The task is to find, among 14 crystals that contain tin, a crystal with a maximum zone-centre phonon frequency without LO shift of 902.22 cm⁻¹, to within 20.00 cm⁻¹. Each candidate is calculated separately with PET-OMat-S in UPET. Earlier calculations give the mean nearest-neighbour distance for every candidate. These values are collected in the following table.

```
candidate	structure	mean nearest-neighbour distance (Å)
Ba2VSnO6	P4/mmm	2.19
LaNi2SiSn	I4mm	2.53
V3Co3Si2GeSn	Pm	2.35
Ge5SnN8	Pm	1.87
MgSnAsP	I2_12_12_1	2.58
LaCeAl2Sn2	P-6m2	2.88
Si7Ge3Sn4	Imm2	2.49
CaCdSn2	P4/mmm	3.33
Y2MgAu2Sn	P3m1	2.87
Ta4V6SiSn	P-3m1	2.61
SnPb3TeSe2S	Pmm2	3.04
SnSO	P4/nmm	2.41
Zn2CdSnO4	Amm2	2.07
In2CuAu4Sn	Pmm2	2.79
```

The search is guided by earlier results for crystals that contain tin: where the mean nearest-neighbour distance is larger, the maximum zone-centre phonon frequency without LO shift is mostly lower.

First we calculate V3Co3Si2GeSn: the maximum zone-centre phonon frequency without LO shift is 441.49 cm⁻¹.

The result falls short of the target. We pick a crystal with a smaller mean nearest-neighbour distance, Ge5SnN8 at 1.87 Å, and obtain 892.78 cm⁻¹.

This crystal is the one that was looked for, and the search ends.